Target: a band gap of 0.60 eV for Cd4SiGeO8 (P2/m), within 0.02 eV. The biaxial strain in the (010) plane is varied in LDA runs with VASP. Relaxation of the structures was done earlier with HSE06, not with the method used here. Settings are limited to 0, +0.8, +1.6 and +2.4 %.

Starting at +2.4 % gives 0.50 eV. The opening run took the outermost setting and fell short of the target. This leaves a single direction open. Moving to +1.6 % gives 0.61 eV. This is within tolerance of the target, so the search ends. Interpolation between the runs puts exactly 0.60 eV at about +1.673 %.